Setting the lattice parameter a of BP (zinc blende) by adjustment of share of P replaced by N

The task is to determine the share of P replaced by N at which the lattice parameter a of BP (zinc blende) reaches 3.63 Å, within 0.05 Å. This is addressed by calculations with GFN1-xTB in tblite. Calculations are available only at the following settings: 0, 33.3, 66.7 and 100 %.

At 33.3 %, the initial run gives 4.27 Å. This is above the target. As a single run does not show in which direction to move, a second run is made at 66.7 %. It gives 3.96 Å.

As the last step was in the right direction but too small, the setting is advanced to 100 %. The result is 3.61 Å. This is within the tolerance of the target, and the search ends.